**Transverse strain of Li4TiO4 (Cmcm) as a function of strain along [001] under uniaxial stress**

Runs in UPET with PET-OMat-S+D3(BJ) are used to find the strain along [001] under uniaxial stress at which the transverse strain of Li4TiO4 (Cmcm) comes to -0.34 %, to within 0.03 %. Runs are possible only at -1, -0.5, +0.5 and +1 %.

Starting at +0.5 %, the value comes out at -0.16 %.
So far the result is too high. It is known that a crystal that is stretched in one direction usually shrinks across it. The search therefore moves to +1 %, which gives -0.32 %.
That is within the tolerance, so the search ends here.